Target: a minimum direct gap of 1.49 eV, within 0.05 eV. Candidates: 10 crystals that contain cadmium. Method: SCAN in VASP, one calculation at a time.

Earlier calculations give the volume per atom of each candidate:

```
candidate,structure,volume per atom (Å³)
CdTe,zinc blende,34.7
MgCd2Te3,P3m1,34.4
CdS,zinc blende,25.1
In2CdS4,spinel,23.1
Ga2CdS4,spinel,20.1
Mg4CdO5,I-4m2,12.6
MgCdTeS,P3m1,28.9
NaCdCuTe2,P-4m2,28.1
CdSe,zinc blende,28.8
Mg2BeCd2HgTe6,Pm,32.0
```

Earlier data on crystals that contain cadmium help here. Those with a larger volume per atom tend to have a smaller minimum direct gap. So the volume per atom points to the next candidate.

First candidate: NaCdCuTe2, giving 0.56 eV.

Since the result is too low, the next candidate has a smaller volume per atom. This is Ga2CdS4, with 20.1 Å³. Its result: 2.14 eV.

By a linear estimate the target lies at a volume per atom near 23.4 Å³. Among those left, In2CdS4 is closest (23.1 Å³). Its result: 1.83 eV.

The last two results define a straight line. It meets the target near a volume per atom of 26.4 Å³. Closest left: CdS, at 25.1 Å³, giving 1.47 eV.

This crystal matches the target 1.49 eV. The search stops after four runs.